## Finding the wanted band gap among crystals that contain selenium

Using G0W0@PBE in VASP, we calculate the band gap of 14 crystals that contain selenium one at a time until one lies within 0.06 eV of 0.30 eV. All structures had been relaxed beforehand with PBE+D3(BJ).

For guidance we use the mean atomic mass, which is known for all candidates:

| candidate | structure | mean atomic mass (u) |
|---|---|---|
| Mo2TeSe2S | P3m1 | 85 |
| Sn3SeS5 | P3m1 | 66 |
| Sn3Se4S2 | R3 | 82 |
| BiSb3Te3Se3 | R3m | 119 |
| ZrPtSe2S2 | P2/m | 85 |
| Al2SeS | P2_1/m | 41 |
| Ga2TeSe | P-3m1 | 87 |
| Al4SeS3 | P3m1 | 35 |
| Ga2SeS | P-3m1 | 63 |
| WSe2 | R3m | 114 |
| GaInSe2 | R3m | 86 |
| Al2SeS | P3m1 | 41 |
| WTeSe | P6_3mc | 130 |
| MoTeSe | P6_3mc | 101 |

The search is guided by earlier results for crystals that contain selenium: where the mean atomic mass is higher, the band gap is mostly smaller. Starting with Ga2SeS, we get 2.08 eV. We need a lower value and therefore a higher mean atomic mass. The next candidate, BiSb3Te3Se3 (119 u), yields 0.30 eV. This crystal is the one that was looked for, and the search ends.